## Finding the biaxial strain in the (001) plane that gives Ba2CaWO6 (Fm-3m) the desired volume per atom

The search described below seeks the biaxial strain in the (001) plane at which Ba2CaWO6 (Fm-3m) has a volume per atom of 14.608 Å³, within 0.040 Å³, with every run done with PET-MAD-S 1.6 in UPET 0.3.1. Runs are available at -1.6, -0.8, 0, +0.8 and +1.6 % and at no other settings, which means the setting in question can only be one of these.

The initial run is made at 0 % and gives 14.816 Å³. It is known that stretching a crystal usually gives it more volume. With the current value too high, this pointed the search toward -1.6 %, and the run there gave 14.451 Å³.

A linear estimate from the last two results places the target near -0.91 %. The closest setting available is -0.8 %, where the value is 14.630 Å³. Since the value is within the tolerance, the search ends at this run, having used three runs in total.